Among 10 crystals of space group P3m1, the one with a bulk modulus of 82.95 GPa, within 2.00 GPa, was sought by calculating one candidate after another with r2SCAN+rVV10 in the unnamed code. The table below lists the volume per atom of each candidate, as known from earlier calculations.

| candidate | volume per atom (Å³) |
|---|---|
| Al4Se3S | 24.2 |
| Mo4Te3Se4S | 22.1 |
| Cd2AsI | 33.0 |
| Pb3TeSeS | 29.6 |
| PtSO | 14.2 |
| In3As2P | 27.2 |
| InGe2BiS5 | 22.6 |
| Bi5SbTe3Se3 | 32.0 |
| GaAlP2 | 20.3 |
| SnSeS | 24.7 |

For crystals of space group P3m1, previous results indicate that the bulk modulus is mostly lower when the volume per atom is larger, and the search made use of this.

The first calculation, for Mo4Te3Se4S, gives a bulk modulus of 46.20 GPa. Since the result lies below the target, the next candidate has a smaller volume per atom. It is PtSO, at 14.2 Å³, and it gives 84.09 GPa. The value is close enough to 82.95 GPa to identify this crystal as the one sought, after two runs.